We search 13 crystals of four elements for one with a band gap of 8.289 eV, allowing 0.200 eV either way. Each candidate is calculated on its own, with GLLB-SC in GPAW. A different method, r2SCAN, was used earlier to relax the crystal structures.

For every candidate, the mean atomic mass is known in advance:

| candidate | structure | mean atomic mass (u) |
|---|---|---|
| Cd5SnSeS5 | Cm | 76.7 |
| BaSrCd4As4 | P-3m1 | 97.4 |
| ZrSi2GeO8 | P3 | 29.0 |
| KHf2AsO6 | Amm2 | 56.7 |
| KNa2CuO2 | I4mm | 30.1 |
| ZnSiAsP | Cc | 49.8 |
| Mg3Zn3TeS5 | P3m1 | 46.4 |
| Ti2GeSnO8 | P3 | 34.6 |
| HgSn2C3N6 | C2/m | 46.5 |
| Zn3TeSeS | Imm2 | 72.5 |
| MgZn2CdTe4 | Pmm2 | 97.2 |
| BaMgI2F2 | Cm | 75.6 |
| MgCd3Te2Se2 | P3m1 | 96.8 |

Earlier results for crystals of four elements show that those with a higher mean atomic mass mostly have a smaller band gap. We use this to guide our choice.

First we calculate BaSrCd4As4 and get a band gap of 0.722 eV.

We are below the target, which points to a lower mean atomic mass. The next candidate is KNa2CuO2, with a mean atomic mass of 30.1 u, and it gives 4.125 eV.

That is too low, so next we try a crystal with a lower mean atomic mass: ZrSi2GeO8, whose mean atomic mass is 29.0 u. It gives 8.353 eV.

We have found our crystal, so the search is finished.